The question here is which of 10 sheets that contain sulfur has an electron affinity of 4.47 eV, to within 0.07 eV. I calculated the electron affinity of the candidates one after another with HSE06@PBE, using GPAW 26.7.0. All calculations start from structures that I relaxed previously with PBEsol.

The band gap of every candidate is known from earlier calculations and is given in the following table.

```
candidate   band gap (eV)
HfSn2S6             2.002
MgAl2S4             3.182
ZrHf2Se4S2          1.400
BeAl2S4             2.769
WMo3S8              2.314
HgPSe2S             2.322
Zr3Se4S2            1.463
CdBiS2Cl            2.149
BiSbTeSeS           1.537
CaAl2S4             2.861
```

For sheets that contain sulfur, previous results indicate that the electron affinity is mostly smaller when the band gap is larger. This guided my selection. My first calculation was for WMo3S8, giving 3.69 eV. The result lies below the target, which calls for a smaller band gap. I took BiSbTeSeS, at 1.537 eV, and its calculation gave 4.49 eV. This crystal is therefore the one I was looking for.